We want the strain normal to the plane of Ba2SnO4 (I4/mmm) to be 1.11 %, within 0.10 %, and vary the biaxial strain in the (001) plane to get there. The calculations use PBEsol in the unnamed plane-wave code. Possible runs are restricted to the settings -1.6, -0.8, +0.8 and +1.6 %.

Run 1 is at +0.8 %. It gives −0.56 %. Current value: too low. Because a crystal that is stretched in a plane usually gets thinner across it, the search moves toward −0.8 %. Result: 0.58 %. Drawing a straight line through the last two points puts the target near −1.54 %. We run at −1.6 %, the closest setting, and get 1.17 %. This is within the tolerance, so the search stops here.